# Choosing the biaxial strain in the (001) plane for a wanted strain normal to the plane of NiPt3Si4 (Pm)

Aim: find the biaxial strain in the (001) plane at which NiPt3Si4 (Pm) has a strain normal to the plane of −1.39 %, within 0.20 %, using PET-OMAD-S in UPET 0.3.1. Runs are possible only at -2, -1, +1 and +2 %.

The search starts at −1 %, which gives 1.04 %.

A crystal that is stretched in a plane usually gets thinner across it. With the current value too high, the next setting is +2 %, which yields −1.98 %.

A straight line through the two latest runs hits the target at about +1.4 %. At +1 %, the nearest available setting, the result is −1.01 %.

No setting meets the target −1.39 %. The neighbouring settings +1 % and +2 % bracket it without either result falling within tolerance, and +1 % comes closest with −1.01 %. Linear interpolation between them puts the target near +1.4 %.

The table lists every run from this page in the order it was made.

| strain (%) | normal strain (%) |
|---|---|
| −1 | 1.04 |
| 2 | −1.98 |
| 1 | −1.01 |